## The volume per atom of ZnPtTeSe (P4/mmm) as a function of the strain along [110] under uniaxial stress

To find out at which strain along [110] under uniaxial stress the volume per atom of ZnPtTeSe (P4/mmm) equals 20.41 Å³ to within 0.03 Å³, a series of r2SCAN calculations was run in VASP. Only the settings -2.4, -1.2, 0, +1.2 and +2.4 % were available for the runs.

A first run was made at 0 % and gave 20.33 Å³.

Physics gives a clear hint here: stretching a crystal usually gives it more volume. With the value too low, the next setting to try was +2.4 %, and it produced 20.62 Å³.

According to a straight line through the last two points, the target lies at about +0.7 %. The nearest setting that can be used is +1.2 %, which gives 20.48 Å³.

Neither 0 % nor +1.2 % meets the tolerance, although the target of 20.41 Å³ lies between their results and the two settings are neighbours. The closest result is 20.48 Å³, from +1.2 %. Drawing a straight line between both results gives about +0.6 % for the target.